# Finding a crystal with a given maximum zone-centre phonon frequency without LO shift among crystals of space group P-3m1 that contain copper

The search ran over 9 crystals of space group P-3m1 that contain copper, looking for a maximum zone-centre phonon frequency without LO shift of 387.0 cm⁻¹ within 20.0 cm⁻¹. Candidates were calculated one after another with PBEsol in VASP.

Here is the volume per atom for each candidate, as known from earlier calculations.

| candidate | volume per atom (Å³) |
|---|---|
| Ta3Cu2 | 16.3 |
| ScAlCu2O4 | 11.3 |
| ScGaCu2O4 | 11.8 |
| Al3Cu2 | 14.5 |
| ScInCu2O4 | 13.1 |
| Cu2Ir | 12.5 |
| ScIn2Cu3O6 | 13.3 |
| Al2CuPt | 15.9 |
| Co2Cu | 10.7 |

For crystals of space group P-3m1 that contain copper, earlier results suggested that when the volume per atom was larger, the maximum zone-centre phonon frequency without LO shift was mostly lower. That steered the choice.

First up was Al2CuPt. Its maximum zone-centre phonon frequency without LO shift was 275.1 cm⁻¹. That was too low, so the next crystal had a smaller volume per atom. It was Al3Cu2, with 14.5 Å³, and it gave 355.5 cm⁻¹. To bring the value up, the next pick had a smaller volume per atom. It was ScIn2Cu3O6, whose volume per atom was 13.3 Å³, and the result was 729.1 cm⁻¹. So this is where the search ended. From the results so far and the rule we followed, the crystal we wanted should have had a volume per atom between 13.3 Å³ and 14.5 Å³, but none of the untried candidates fell in that range. The closest we got was Al3Cu2, at 355.5 cm⁻¹, and that was after three runs.